This search runs through 9 crystals of space group Cm, one HSE06@PBE calculation in GPAW 26.7.0 at a time, until a minimum direct gap of 1.7 eV, within 0.1 eV, turns up. The atomic positions and cell shapes are relaxed beforehand with PBE.

The mean atomic mass of every candidate is already known, as the table below lists.

```
candidate    mean atomic mass (u)
AlGaSbP                      62.4
Al3GaIn4N8                   45.1
Ga2In3As2P3                  72.7
Ge2SnSe3                     83.5
Zn2Al3GaO8                   29.2
Al5InSb6                     81.7
GaIn3P4                      67.3
ZrTa2CdO8                    57.8
Al3BAs4                      48.9
```

In earlier results for crystals of space group Cm, candidates whose mean atomic mass is higher mostly have a minimum direct gap that is smaller. This guides which one the search tries.

1. The first candidate is Zn2Al3GaO8, and its minimum direct gap comes out at 4.1 eV.
2. Too high. We turn to Al3BAs4, whose mean atomic mass is higher at 48.9 u, and obtain 0.9 eV.
3. A linear estimate from the last two results points to a mean atomic mass near 44.0 u. The closest candidate left is Al3GaIn4N8, at 45.1 u, which yields 1.7 eV.

This is the crystal the search is after, found after three runs.